The aim is the pressure at which TaPtS4 (P2/m) has a lattice parameter b of 3.455 Å (tolerance 0.001 Å). Runs were done with LDA in SIESTA. Only 0, 1, 2 and 3 GPa can be run, and nothing in between.

The initial calculation at 0 GPa gives 3.466 Å. The value so far is too high. Since pressure usually shortens the lattice parameters, the next setting to try is 1 GPa, which gives 3.455 Å. That is close enough to 3.455 Å to be within the tolerance, so no further runs are needed.